Here the question is at which biaxial strain in the (110) plane the mean nearest-neighbour distance of CdO (zinc blende) comes to 2.219 Å (within 0.001 Å). Calculations with PBE in Quantum ESPRESSO provide the answer. Runs are available at -2, -1, 0, +1 and +2 % and at no other settings.

A first run at 0 % returns 2.229 Å. The value so far is too high. Since stretching a crystal usually moves its atoms apart, the next run moved to −1 %, which gave 2.223 Å. From a straight line through the last pair of results, the target should be reached near −1.7 %. The nearest setting available to us is −2 %, and it yields 2.217 Å. None of the settings gives a result within the tolerance. The target, 2.219 Å, falls between the results for −2 % and −1 %, which sit next to each other in the list. Of these, −2 % comes closer, with 2.217 Å, while a straight-line estimate between the two gives about −1.7 %.